To establish the biaxial strain in the (0001) plane that gives Zn2Cd2SeS3 (P3m1) a band gap of 1.575 eV (tolerance 0.020 eV), a series of GLLB-SC calculations was performed with GPAW. The geometries were taken from earlier relaxations performed with PBEsol. Runs are available at -3, -1.5, 0, +1.5 and +3 % and at no other settings.

At 0 %, the initial run gave a value of 1.855 eV. The value is too high, and one point alone does not indicate the direction of the trend. A second run at -1.5 % gave 1.740 eV. A linear estimate based on the last two runs places the target near -3.7 %. We therefore calculated at -3 %, the closest available setting, and obtained 1.574 eV. With this value inside the tolerance, the search was concluded.